## Reaching a wanted Poisson's ratio in YB2 (P6/mmm): a scan of the share of Y replaced by Mg

For YB2 (P6/mmm), the share of Y replaced by Mg is varied until the Poisson's ratio reaches 0.185 within 0.002, with each run calculated by PET-OMAD-S in UPET 0.3.1. At settings other than 0, 33.3, 66.7 and 100 %, no runs could be done.

The search begins at 66.7 %, and the result there is 0.180. Too low so far, and with only one run the direction is not known. A second run at 33.3 % gives 0.163.

This moved away from the target, so we go to the other side, to 100 %, which gives 0.185. This is within the tolerance, so the search ended after three runs.